The candidates are 10 crystals that contain silicon. The goal is a formation energy of -0.56 eV/atom, within 0.03 eV/atom. We calculate the formation energy of one candidate after another, with PBEsol in the unnamed code. Each candidate has a known volume per atom from earlier calculations. See the table.

```
candidate          volume per atom (Å³)
Ni2Ir2SiGe (P4mm)                 12.60
Si2SnC (P31m)                     17.20
Si7Pb (Pm)                        21.91
NiPdSi2 (Pmn2_1)                  13.24
ZrNiSi2Ge2 (C2)                   15.40
Co3Pt2Si10 (R-3m)                 13.80
Si5SnN8 (Pm)                      11.33
Si9GeSnC (Cm)                     19.33
Si3Ge11 (Cm)                      22.13
Si5Ge2Sn2C (Imm2)                 20.79
```

Earlier results for crystals that contain silicon help here. In these, the formation energy is mostly higher when the volume per atom is larger. First candidate: Si5SnN8. Result: -0.89 eV/atom. The result is below the target. We pick a crystal with a larger volume per atom. This is Co3Pt2Si10, at 13.80 Å³. It gives -0.55 eV/atom. This is the crystal we were looking for.